The task is to find a crystal with a degree of spin polarisation near the Fermi level of 29 %, within 4 %, among 13 crystals that contain titanium. Each candidate is calculated separately with PBEsol in VASP 6.6.1.

The table below lists the mean nearest-neighbour distance of each candidate, as known from earlier calculations.

| candidate | mean nearest-neighbour distance (Å) |
|---|---|
| TiFe3 (Cu3Au type) | 2.5305 |
| TiFe3O6 (R3) | 1.9211 |
| TiCrCN (R3m) | 2.0473 |
| TiAg3 (I4/mmm) | 2.8174 |
| Ti2FeTe3Se (Cm) | 2.5485 |
| Ti2MnAl2FeCu2 (P-4m2) | 2.5401 |
| Ti3Mn (Cu3Au type) | 2.7781 |
| TiNbO4 (P-4m2) | 1.9609 |
| La2TiMnO6 (Fm-3m) | 2.0669 |
| Rb3TiF6 (I4/mmm) | 2.1850 |
| SrTi3O6 (P4/mmm) | 2.0630 |
| TiAl3Co3Mo (R-3m) | 2.5776 |
| YTiAl2O6 (R32) | 1.9214 |

Among crystals that contain titanium, a larger mean nearest-neighbour distance has in earlier results mostly gone together with a lower degree of spin polarisation near the Fermi level. The search draws on this tendency. The search starts with YTiAl2O6. The result is 100 %. Since the value is too high, the next candidate should have a larger mean nearest-neighbour distance. For Ti2MnAl2FeCu2 (2.5401 Å), the result is 2 %. The result falls short of the target. We therefore turn to Rb3TiF6, whose mean nearest-neighbour distance of 2.1850 Å is smaller. Its value is 97 %. By a linear estimate from the last two results, the target corresponds to a mean nearest-neighbour distance near 2.4392 Å. The closest remaining candidate is TiFe3 (2.5305 Å), which yields 40 %. The rule that guided the search, together with the results obtained, points to a mean nearest-neighbour distance between 2.5305 Å and 2.5401 Å. No candidate that remains untried has a mean nearest-neighbour distance in this range. The search therefore ends here without a result. Of the crystals computed, TiFe3 came closest, with 40 %.